I need the biaxial strain in the (001) plane at which Si2GeN4 (Imma) has a band gap of 1.818 eV, with a tolerance of 0.004 eV. To find it I ran PBEsol calculations in VASP at several settings. My runs are limited to -1.6, -0.8, 0, +0.8 and +1.6 %.

At 0 % the result is 1.836 eV.

The value is above the target. With only one point I cannot tell which way to move, so I ran a second calculation at +1.6 %, which gives 1.800 eV.

A straight line through the last two runs reaches the target at about +0.80 %. The nearest available setting is +0.8 %, which gives 1.816 eV.

That is close enough. The answer is +0.8 %, with 1.816 eV, found in three runs.

All runs from the steps above appear below in chronological order.

```
strain (%)  band gap (eV)
0                   1.836
1.6                 1.800
0.8                 1.816
```